We seek a crystal with an ionisation energy of 5.40 eV, within 0.09 eV, among 11 films with (001) faces. Each candidate is calculated in turn with PBE, using VASP 6.6.1.

The table below lists the band gap for each candidate. These values come from earlier calculations.

```
candidate       crystal structure                    film  band gap (eV)
TiO2(001)                  rutile                   4.5 Å           1.35
BaI2(001)                    Pnma                   5.4 Å           4.21
ZrHfO4(001)                P2_1/c                  10.8 Å           3.53
ZnSnO3(001)                  C2/m                  23.0 Å           1.55
ZnS2(001)                    Pa-3                   9.0 Å           1.32
Rb3B3H8F4(001)                  –  10 Å, F at the surface           5.29
AgCl(001)               rock salt                  11.2 Å           1.13
NaBr(001)               rock salt                   6.0 Å           4.30
PdTe2(001)                   Pa-3                   6.7 Å           0.18
HfO2(001)                  P2_1/c                  10.6 Å           4.27
NaBiO2(001)                  C2/c                   7.2 Å           1.35
```

The choice among candidates rests on a trend seen earlier for films with (001) faces. There, a higher ionisation energy mostly accompanies a larger band gap.

The calculation begins with HfO2(001) and yields 7.17 eV. Since the result is too high, a candidate with a smaller band gap is chosen. ZnS2(001) has a band gap of 1.32 eV and gives 5.15 eV. A straight line through the last two results puts the target at a band gap of about 1.69 eV. Of the remaining candidates, ZnSnO3(001) comes nearest, with 1.55 eV. It gives 7.70 eV. The target lies below this value. The next crystal should have a smaller band gap, and TiO2(001), at 1.35 eV, is chosen. Its result is 5.42 eV. With this result the sought crystal is found. The search is complete.